**Searching crystals that contain aluminium for a chosen entropy at 298 K**

The task: find, among 8 crystals that contain aluminium, a crystal whose entropy at 298 K is 33 J/(K·mol of atoms), within 1 J/(K·mol of atoms). Each candidate gets its own PBEsol calculation in VASP 6.6.1.

For each candidate, the table gives the known mean atomic mass.

| candidate | structure | mean atomic mass (u) |
|---|---|---|
| Al2InP2N | I-4m2 | 40.8 |
| Al3Ni2 | P-3m1 | 39.7 |
| ScAlN2 | P4/mmm | 25.0 |
| SrAl2Si2 | P-3m1 | 39.6 |
| BaSr2Al3Ge3H3 | R3 | 51.2 |
| Zr3Al | Cu3Au type | 75.2 |
| GaAlN2 | R-3m | 31.2 |
| AlCu | R-3m | 45.3 |

The choice follows a trend seen in earlier results for crystals that contain aluminium. Those with a higher mean atomic mass mostly have a higher entropy at 298 K.

We start with AlCu, whose entropy at 298 K comes out at 30 J/(K·mol of atoms). That is too low, so we turn to a crystal with a higher mean atomic mass: BaSr2Al3Ge3H3, with 51.2 u. It gives 26 J/(K·mol of atoms). The result for BaSr2Al3Ge3H3 moves away from the target, against the rule of thumb, so the mean atomic mass does not decide everything. Since the value lies below the target, we move to a higher mean atomic mass and take Zr3Al, at 75.2 u. It yields 33 J/(K·mol of atoms). That value matches the target, 33 J/(K·mol of atoms), and the search ends after three runs.